Among 12 crystals of space group P4mm, one with a volume per atom of 14.961 Å³ (tolerance 0.100 Å³) is sought. Each candidate is calculated in turn with MS2 in VASP. Known mean atomic mass of each candidate:

| candidate | mean atomic mass (u) |
|---|---|
| MgTiO3 | 24.03 |
| Fe5Co3NiPt | 70.98 |
| CoRuSiGe | 65.18 |
| BaTiO3 | 46.64 |
| BaZr2PbO6 | 62.30 |
| Pd2SiGe | 78.39 |
| CuAu2Sn | 144.05 |
| MgHfO3 | 50.16 |
| SnPbO3 | 74.78 |
| Pt2SiGe | 122.72 |
| MgZrO3 | 32.71 |
| CoNiSiGe | 54.59 |

In earlier results for crystals of space group P4mm, mean atomic masses and volumes per atom mostly rise together, a higher mean atomic mass going with a larger volume per atom. This guides the choice.

The first run, for MgTiO3, gives 12.310 Å³.

Below the target, so a higher mean atomic mass is needed: Pd2SiGe, at 78.39 u, gives 14.651 Å³.

The result is too low. Pt2SiGe, with the higher mean atomic mass of 122.72 u, follows and gives 14.946 Å³.

The result meets 14.961 Å³ within the tolerance, and this crystal is the one looked for.